The aim is to find which of 10 crystals of three elements has a formation energy of -0.56 eV/atom, to within 0.10 eV/atom. The formation energy is calculated for one candidate at a time with PBEsol in the unnamed code.

The mean atomic mass of each candidate is already known and is listed below.

```
candidate          mean atomic mass (u)
Al3Cu3Ag (R3m)                     54.2
HfSe4C (C2/m)                      84.4
Zr4GeO10 (R-3m)                    39.8
Co3Ni4Ge4 (P3m1)                   63.8
NiAg2Sn (P4/nmm)                   98.3
ScBN2 (P3m1)                       20.9
SrSeO3 (P2_1/m)                    42.9
Mn4Ni7Pt5 (Cmm2)                  100.4
Na3CrF6 (P-31c)                    23.5
SrAgAs (P4_2/mmc)                  90.1
```

For crystals of three elements, previous results suggest that the formation energy is mostly higher when the mean atomic mass is higher, and the candidates are chosen with this in mind.

The first candidate is Mn4Ni7Pt5, with a formation energy of -0.20 eV/atom. The result exceeds the target, so a crystal with a lower mean atomic mass is needed. SrAgAs, with 90.1 u, gives -0.52 eV/atom. With this result the crystal sought has been found, and the search ends.